To find a crystal with a longitudinal speed of sound of 8.818 km/s, within 0.100 km/s, among 14 crystals that contain oxygen, we calculate the longitudinal speed of sound of the candidates one by one, with rigid-ion Morse in LAMMPS 22 Jul 2025.

From earlier calculations we already know the volume per atom of every candidate. They are collected here.

| candidate | volume per atom (Å³) |
|---|---|
| SiGe2SnO8 (P-1) | 9.7 |
| MgSiO3 (R-3) | 9.3 |
| Sr6SnO8 (Fm-3m) | 17.6 |
| ZrTiCo2O6 (R3) | 11.3 |
| BaSrZr2O6 (Fm-3m) | 14.6 |
| Zn5CoO6 (Cm) | 11.7 |
| MgCo2O3 (P3m1) | 12.0 |
| MgTi2CoO6 (R3) | 10.6 |
| Mg2ScAl3O8 (R-3m) | 10.1 |
| Ba2ZrTiO6 (Fm-3m) | 13.7 |
| ZrO2 (P2_1/c) | 11.8 |
| Sr2SiO4 (I4/mmm) | 12.5 |
| Sc2Sn2O7 (Fd-3m) | 12.2 |
| GeSnO4 (F-43m) | 24.7 |

For crystals that contain oxygen, earlier results suggest that where the volume per atom is larger, the longitudinal speed of sound is mostly lower. That points us toward the next candidate.

The search begins with ZrTiCo2O6, whose longitudinal speed of sound turns out to be 6.658 km/s. Since the value is too low, we pick a candidate with a smaller volume per atom. That is MgSiO3, at 9.3 Å³, which yields 9.001 km/s. If we draw a straight line through the last two results, the target falls at a volume per atom of roughly 9.5 Å³. The closest candidate left is SiGe2SnO8, at 9.7 Å³, which yields 8.791 km/s. This crystal satisfies the requirement, and we can stop after three runs.